Search for TiSi2 (Fddd): at what biaxial strain in the (001) plane is the in-plane stress equal to -4.021 GPa, within 0.700 GPa? Each run is a PBEsol calculation in VASP. Runs are available only at -2, -1, +1 and +2 %.

At +1 %, the first run gives 3.383 GPa.

The value is too high, and more stretching needs more tensile stress. So -1 % comes next. It gives -3.773 GPa.

-3.773 GPa at -1 % is close enough to -4.021 GPa. The search ends after two runs.